For TiO2 (Fd-3m), the refractive index depends on the share of Ti replaced by Ge. Runs with PBEsol in the unnamed plane-wave code are used to find where it equals 1.80, within 0.01. The settings open to calculation are 0, 25, 50, 75 and 100 %.

Starting at 50 %, we obtain 1.63. The value falls short of the target. To learn the direction, we try 0 %, which gives 1.79. The tolerance is satisfied. The search therefore ends.